**Identifying a crystal with a specified mean nearest-neighbour distance among crystals of space group P-3m1**

Which of 10 crystals of space group P-3m1 has a mean nearest-neighbour distance of 2.558 Å, within 0.020 Å? Candidates are calculated one at a time with PET-OMat-S in UPET.

For all candidates the mean atomic mass is known in advance. The values are:

| candidate | mean atomic mass (u) |
|---|---|
| CeAg2As2 | 101 |
| TiAl2Ni3 | 46 |
| Zr2NbN3 | 53 |
| Al6Co3Ni2Ag | 47 |
| HfCrSb2 | 119 |
| TiMo2N3 | 47 |
| Cu5Pt | 85 |
| Zr8Al4CN3 | 56 |
| ZrSi2N3 | 32 |
| CoCuSn2 | 90 |

Earlier results for crystals of space group P-3m1 show that those with a higher mean atomic mass mostly have a larger mean nearest-neighbour distance. This was used to guide the choice.

1. The search begins with ZrSi2N3, which gives 2.011 Å.
2. Since the value is too low, the next candidate should have a higher mean atomic mass. CeAg2As2 (101 u) is chosen and gives 2.739 Å.
3. A straight line through the last two results puts the target at a mean atomic mass of about 84 u. Of the crystals left, Cu5Pt comes nearest, at 85 u, and gives 2.553 Å.

This is the crystal being searched for, and the search ends after three runs.